Which of the crystals that contain ruthenium comes closest to the target net spin moment per atom

We set out to find which of 11 crystals that contain ruthenium has a net spin moment per atom of 0.210 μB, within 0.040 μB, calculating the net spin moment per atom with PBEsol in GPAW for one candidate at a time.

Earlier calculations have already given the density of states near the Fermi level for every candidate, and these values are collected in the following table.

```
candidate   structure  DOS within 0.2 eV of the Fermi level (states/eV per atom)
NiCu2Ru        P4/mmm                                                      1.392
FeRuBi2O6        R-3m                                                      0.336
Co3Ru2Mo         P3m1                                                      1.155
MnAl2Pt4Ru       R-3m                                                      0.819
CoAgRu           I4mm                                                      1.133
Co5Ru            Amm2                                                      1.159
Fe2NiRu        P4/mmm                                                      1.191
RuSnPb2O6        C2/m                                                      0.449
Y2AlRuO6       P4/mmm                                                      0.335
Ba2SrRuO6         R-3                                                      0.552
SrRuO3         I4/mcm                                                      0.544
```

The selection was guided by the trend seen earlier for crystals that contain ruthenium, in which a higher density of states near the Fermi level mostly comes with a larger net spin moment per atom.

Our starting point was Co3Ru2Mo, for which the calculation gave 0.516 μB. With the value above the target, we moved to MnAl2Pt4Ru, whose density of states near the Fermi level of 0.819 states/eV per atom is lower, and found 0.441 μB. That was higher than wanted, so the search continued with Ba2SrRuO6, which has a lower density of states near the Fermi level at 0.552 states/eV per atom. Its result was 0.198 μB. That matches the target of 0.210 μB, and the search was complete.